The aim is a band gap of 1.158 eV (tolerance 0.010 eV) for AlSb (zinc blende), to be reached by adjusting the biaxial strain in the (001) plane. All runs are carried out with VASP 6.6.1 at the PBE level. Runs are limited to the following settings: -3.6, -2.4, -1.2 and 0 %.

The search is begun at 0 %, where 1.221 eV is found. At the outermost setting used in the first run, the value came out too high, which leaves only the settings on one side. Of these, -1.2 % is taken next and gives 1.157 eV. The tolerance is met, and no further runs are needed. In all, two runs were made.